# On the dependence of the lattice parameter c of MgZnO2 (R-3m) on share of Mg replaced by Cd

This section determines the share of Mg replaced by Cd at which MgZnO2 (R-3m) attains a lattice parameter c of 14.85 Å, within 0.06 Å, using SevenNet-l3i5 calculations carried out in SevenNet 0.13.0. Calculations are available at 0, 25, 50, 75 and 100 % and at no other settings.

The first run, at 50 %, gives 15.35 Å. With only one value, and that one above the target, the direction of the next step is not yet known. A run at 25 % is therefore added, giving 15.09 Å. A linear estimate from the last two results puts the target near 2 %. The closest setting that can be used is 0 %, where the result is 14.83 Å. With this result inside the tolerance, the search stops here, having taken three runs.